Which of 8 crystals of space group Fmm2 that contain silicon has a maximum instantaneous d-shell moment within 0.003 μB of 1.794 μB? Candidates are calculated one by one with PBEsol+DMFT in w2dynamics 1.1.5 on the bands of Quantum ESPRESSO 7.5. Before the present calculations, each structure was relaxed with r2SCAN. The DMFT results are for the paramagnetic state at 600 K.

The table lists the maximum lasting d-shell moment of each candidate, taken from earlier calculations.

```
candidate,max. lasting moment of a d shell (μB)
Zr3MoSi2,0.1
V3MoSi2,0.3
ZrTa2MoSi2,0.1
Ta3NbSi2,0.1
ZrTa2NbSi2,0.1
TiTa3Si2,0.1
Ta3MoSi2,0.1
Ti3MoSi2,0.1
```

The choice is guided by earlier results for crystals of space group Fmm2 that contain silicon: a larger maximum instantaneous d-shell moment is mostly found where the maximum lasting d-shell moment is larger.

For the first candidate, V3MoSi2, the maximum instantaneous d-shell moment comes out as 1.915 μB.

The result is too high, so the next candidate has a smaller maximum lasting d-shell moment: Zr3MoSi2, at 0.1 μB. It gives 1.795 μB.

The result matches the target of 1.794 μB within the tolerance, so this crystal is the one sought.